The question here is which strain along [010] under uniaxial stress gives YScTa2O8 (P2) a density of 7.091 g/cm³, within 0.006 g/cm³. It is answered by a series of PBEsol calculations in GPAW. Calculations are available only at the settings -1, 0, +1 and +2 %.

At 0 %, the first calculation yields 7.167 g/cm³. It is established that stretching a crystal usually lowers its density. Since the value so far is too high, the search moved to +2 %, where the calculation gave 7.091 g/cm³. This meets the target of 7.091 g/cm³ within the tolerance, and the search concludes after two runs.